Calculations with PBE+D3 in SIESTA are used to find out which biaxial strain in the (001) plane brings the minimum direct gap of Bi5SbTe5Se4 (Cm) to 0.27 eV, to within 0.01 eV. For the relaxation of the crystal structures, PBE+D3(BJ) was used, a different method from the one behind these values. No settings other than -2.4, -1.2, 0 and +1.2 % can be used in the calculations.

The search starts at 0 %, where the result is 0.21 eV. This is lower than the target. To see which direction helps, a second run is made at +1.2 %, with a result of 0.15 eV. From the last two runs, a straight line would reach the target near -1.2 %. Since the nearest available setting is -1.2 %, the next run uses it and gives 0.27 eV. The result is within the tolerance, so the search is complete after three runs.